Here the search is over 12 crystals of space group P31m for an estimated Vickers hardness of 6.1 GPa, allowing 0.7 GPa. The calculations are done one at a time with PBEsol in VASP 6.6.1. The table below lists the bulk modulus of each candidate, as known from earlier calculations.

| candidate | bulk modulus (GPa) |
|---|---|
| AlGa3In2N6 | 171.0 |
| Al5GaN6 | 200.1 |
| Al2GaB3N6 | 250.5 |
| Al2GaIn3Sb6 | 46.5 |
| Al6As5N | 84.5 |
| Al6Sb2As3P | 67.0 |
| In6As5N | 63.6 |
| Al5GaP2N4 | 139.1 |
| B6Sb5P | 115.4 |
| Al2Ga3InN6 | 183.0 |
| Al6SbAs3P2 | 73.3 |
| B6SbP5 | 156.8 |

Earlier results show that, for crystals of space group P31m, those with a higher bulk modulus mostly have a higher estimated Vickers hardness. The choice of candidates follows this. The first candidate, Al2GaIn3Sb6, gives 3.6 GPa. That falls short, so the next candidate is Al6SbAs3P2, with a higher bulk modulus of 73.3 GPa. Its result is 5.7 GPa. That is within tolerance, so this crystal is the answer to the search.